This section searches 14 silver-doped crystals that contain nickel for a change in volume per atom of 2.70 %, within 0.10 %. Calculations are done individually with the unnamed code, using PBEsol.

Values of distance to the site's neighbours for each candidate, from earlier calculations, are listed below.

<table>
<tr><th>candidate</th><th>crystal structure</th><th>defect</th><th>mean distance to neighbours (Å)</th></tr>
<tr><td>Ni2CuAu3Sn2</td><td>Amm2</td><td>Ag-doped, cell of 32 atoms</td><td>2.7869</td></tr>
<tr><td>ZnAl4Ni</td><td>I422</td><td>Ag-doped, cell of 24 atoms</td><td>2.5812</td></tr>
<tr><td>Ti2NiPtSi2</td><td>Pmn2_1</td><td>Ag-doped, cell of 24 atoms</td><td>2.7156</td></tr>
<tr><td>NiPtSiGe</td><td>Pmn2_1</td><td>Ag-doped, cell of 32 atoms</td><td>2.6561</td></tr>
<tr><td>Fe2CoNi2</td><td>I4/mmm</td><td>Ag-doped, cell of 25 atoms</td><td>2.5632</td></tr>
<tr><td>MnNiHO3</td><td>Cmc2_1</td><td>Ag-doped, cell of 24 atoms</td><td>2.1557</td></tr>
<tr><td>GaNiPdAs</td><td>Pmn2_1</td><td>Ag-doped, cell of 32 atoms</td><td>2.7027</td></tr>
<tr><td>CaZnNiP2</td><td>I-4m2</td><td>Ag-doped, cell of 25 atoms</td><td>2.5674</td></tr>
<tr><td>HfNi2Si2</td><td>I4/mmm</td><td>Ag-doped, cell of 25 atoms</td><td>2.3912</td></tr>
<tr><td>Al2NiO4</td><td>spinel</td><td>Ag-doped, cell of 28 atoms</td><td>2.1065</td></tr>
<tr><td>MnNi4Pd2Pt</td><td>P4mm</td><td>Ag-doped, cell of 32 atoms</td><td>2.6500</td></tr>
<tr><td>CoNi3Si8</td><td>Cmmm</td><td>Ag-doped, cell of 24 atoms</td><td>2.4906</td></tr>
<tr><td>Ni2PtIrSi4</td><td>Pm</td><td>Ag-doped, cell of 32 atoms</td><td>2.6601</td></tr>
<tr><td>BaNiO3</td><td>P6_3mc</td><td>Ag-doped, cell of 30 atoms</td><td>2.0778</td></tr>
</table>

In earlier results for silver-doped crystals that contain nickel, distance to the site's neighbours and change in volume per atom mostly change in opposite directions. Candidates are chosen accordingly.

The first candidate is Ag-doped GaNiPdAs. Its change in volume per atom comes out as 0.82 %.

Since the value is below the target, Ag-doped CoNi3Si8 is chosen next for its smaller distance to the site's neighbours of 2.4906 Å. It yields 4.54 %.

A straight line through the last two results puts the target at a distance to the site's neighbours of about 2.5955 Å. Of the remaining candidates, Ag-doped ZnAl4Ni comes nearest (2.5812 Å), and it gives 1.41 %.

A linear estimate from the last two results gives a distance to the site's neighbours of roughly 2.5439 Å. The closest remaining candidate is Ag-doped Fe2CoNi2 (2.5632 Å), with a result of 2.65 %.

This is the required crystal. The search is complete after four runs.